Target: strain normal to the plane of HfTiB2 (P2_1/m) equal to -0.53 % within 0.05 %, varying biaxial strain in the (001) plane. Method LDA, code SIESTA. There are no runs outside -1, -0.5, +0.5 and +1 %, so intermediate settings cannot be checked.

First run, at -1 %: 0.55 %. The last value is too high, and a crystal that is stretched in a plane usually gets thinner across it. The next setting is therefore -0.5 %, with a result of 0.27 %. From a linear estimate the target lies at about +0.93 %, so next is +1 %, the closest available. It gives -0.54 %. That is within the tolerance of the target, so the search stops here after three runs.